We seek, among 9 crystals of space group C2/m, a crystal with a Fermi velocity of 3.2 ×10⁵ m/s. A deviation of 0.1 ×10⁵ m/s is accepted. Each candidate is calculated separately with PBE, using GPAW 26.7.0.

We begin with known results. Earlier calculations provide the volume per atom of each candidate, as listed below.

| candidate | volume per atom (Å³) |
|---|---|
| CoCu2Ag | 13.317 |
| CoPt | 13.544 |
| InCuTe2 | 25.233 |
| Te | 32.661 |
| FeAu3 | 16.931 |
| GaIn | 23.586 |
| CoNi2Pt | 12.300 |
| MnNi2Pt | 12.921 |
| AlRh | 14.092 |

Earlier results suggest a rule that holds for crystals of space group C2/m. Where the volume per atom is larger, the Fermi velocity is mostly higher as well. We follow this rule in choosing candidates. The first candidate is CoCu2Ag. Its Fermi velocity comes out as 3.0 ×10⁵ m/s. This is too low. The next candidate should have a larger volume per atom. We take CoPt, with a volume per atom of 13.544 Å³. It gives 3.2 ×10⁵ m/s. With this result the target is met. The search ends here.